Pressure as a handle on the minimum optical phonon frequency of TiAl3 (I4/mmm)

Task: find the pressure at which the minimum optical phonon frequency of TiAl3 (I4/mmm) reaches 213.01 cm⁻¹, within 0.80 cm⁻¹. Each trial is a PBEsol calculation in VASP. Keep in mind that calculations are possible at 0, 1.5, 3, 4.5 and 6 GPa only.

At 3 GPa, the first run gives 211.11 cm⁻¹. This is too low, and a single run does not show which way to go, so a second run is made at 1.5 GPa. It gives 206.94 cm⁻¹. That moved away from the target. Turning to the other side, a run at 4.5 GPa gives 215.15 cm⁻¹. Between the neighbouring settings 3 GPa and 4.5 GPa, the results bracket 213.01 cm⁻¹, yet both miss the tolerance. Of the two, 3 GPa comes closest with 211.11 cm⁻¹. Interpolating linearly, the target would be reached near 3.7 GPa.